Looking through films with (11-20) faces for a given ionisation energy

So here's the problem: of 10 films with (11-20) faces, which one has an ionisation energy of 7.28 eV, to within 0.10 eV? We'll compute the ionisation energy one candidate at a time, with r2SCAN in the unnamed code.

We can start from what earlier calculations tell us, namely the band gap of each candidate:

<table>
<tr><th>candidate</th><th>crystal structure</th><th>film</th><th>band gap (eV)</th></tr>
<tr><td>InB3Sb2P2(11-20)</td><td>R3m</td><td>3.7 Å</td><td>1.186</td></tr>
<tr><td>AlInBiAs(11-20)</td><td>R3m</td><td>20.1 Å</td><td>0.413</td></tr>
<tr><td>Sc2SeC(11-20)</td><td>R3m</td><td>7.6 Å</td><td>1.214</td></tr>
<tr><td>NaCoO2(11-20)</td><td>R-3m</td><td>10.1 Å</td><td>0.528</td></tr>
<tr><td>CdHClO(11-20)</td><td>P6_3mc</td><td>9.1 Å</td><td>3.515</td></tr>
<tr><td>GaHgSbTe(11-20)</td><td>R3m</td><td>8.9 Å</td><td>0.982</td></tr>
<tr><td>Cd3Hg2Se2S3(11-20)</td><td>R3m</td><td>8.6 Å</td><td>1.437</td></tr>
<tr><td>NaSnP(11-20)</td><td>P6_3mc</td><td>7.9 Å</td><td>1.198</td></tr>
<tr><td>K4ZnP2(11-20)</td><td>R-3m</td><td>11.3 Å</td><td>0.904</td></tr>
<tr><td>MgCdSe2(11-20)</td><td>R3m</td><td>4.3 Å</td><td>2.934</td></tr>
</table>

The choice is guided by earlier results for films with (11-20) faces, in which a larger band gap mostly came with a higher ionisation energy.

For the first run we take K4ZnP2(11-20) and get 2.73 eV. The value is below the target, so we move to MgCdSe2(11-20), with its larger band gap of 2.934 eV. It gives 6.37 eV. Fitting a straight line through the last two results gives a band gap near 3.442 eV. We pick CdHClO(11-20), at 3.515 eV, the nearest one left, and get 7.30 eV. This is close enough to the target of 7.28 eV, so the search can stop with this crystal.